Finding a crystal with a chosen substitution energy among bismuth-doped crystals that contain sulfur

We have 11 bismuth-doped crystals that contain sulfur and want one whose substitution energy is 4.9 eV, give or take 0.2 eV. We calculate the substitution energy for one candidate after another with rev-vdW-DF2 in Quantum ESPRESSO.

Earlier calculations tell us the distance to the site's neighbours of all the candidates. Let us write them down.

<table>
<tr><th>candidate</th><th>crystal structure</th><th>defect</th><th>mean distance to neighbours (Å)</th></tr>
<tr><td>WMoTe2S2</td><td>P3m1</td><td>Bi-doped, cell of 24 atoms</td><td>2.886</td></tr>
<tr><td>TiS2</td><td>CdI2 type</td><td>Bi-doped, +1% biaxial strain in the (0001) plane, cell of 27 atoms</td><td>2.660</td></tr>
<tr><td>TaWSe3S</td><td>P3m1</td><td>Bi-doped, cell of 24 atoms</td><td>2.991</td></tr>
<tr><td>GeSb2Te3S</td><td>R3m</td><td>Bi-doped, cell of 28 atoms</td><td>3.147</td></tr>
<tr><td>WMo3S8</td><td>Imm2</td><td>Bi-doped, cell of 24 atoms</td><td>2.633</td></tr>
<tr><td>Pt5Se7S3</td><td>P3m1</td><td>Bi-doped, cell of 45 atoms</td><td>2.728</td></tr>
<tr><td>Ga2SeS</td><td>P-6m2</td><td>Bi-doped, cell of 32 atoms</td><td>2.694</td></tr>
<tr><td>TaW3S8</td><td>Pmm2</td><td>Bi-doped, cell of 24 atoms</td><td>2.651</td></tr>
<tr><td>HfSnS4</td><td>P-3m1</td><td>Bi-doped, cell of 24 atoms</td><td>2.725</td></tr>
<tr><td>PtSnS4</td><td>P3m1</td><td>Bi-doped, cell of 24 atoms</td><td>2.709</td></tr>
<tr><td>Mo2Te2SeS</td><td>P3m1</td><td>Bi-doped, cell of 24 atoms</td><td>3.109</td></tr>
</table>

Here the distance to the site's neighbours helps us. For bismuth-doped crystals that contain sulfur, earlier results show that a larger distance to the site's neighbours mostly means a lower substitution energy, so we pick candidates accordingly.

We start with Bi-doped WMoTe2S2, and its substitution energy comes out at 3.8 eV. The result is below the target, so we go for a smaller distance to the site's neighbours. With Bi-doped Pt5Se7S3, at 2.728 Å, we get 0.5 eV. For Bi-doped Pt5Se7S3, the value drifts away from the target, which tells us distance to the site's neighbours is not the only thing that counts. We carry on with the search. Since we're below the target, we try Bi-doped WMo3S8, with its smaller distance to the site's neighbours of 2.633 Å. It gives 6.4 eV. Fitting a straight line to the last two results, we land at a distance to the site's neighbours of roughly 2.657 Å. Among those left, Bi-doped TiS2 is closest with 2.660 Å, and it gives 4.8 eV. This crystal fits 4.9 eV, and the search ends here after four runs.